## Strain along [001] under uniaxial stress and the volume per atom of GaIn3Se4 (I-42m)

We seek the strain along [001] under uniaxial stress at which GaIn3Se4 (I-42m) has a volume per atom of 25.94 Å³, within 0.02 Å³. The answer comes from PBEsol calculations in SIESTA 5.4.2. We can compute results at -1.5, -0.75, 0, +0.75 and +1.5 %, and at no other setting.

The search begins at -0.75 %, with a result of 26.03 Å³. The current result is too high. Because stretching a crystal usually gives it more volume, the search turned to -1.5 %, which gave 25.94 Å³. This meets the target of 25.94 Å³ within the tolerance. The search ends after two runs.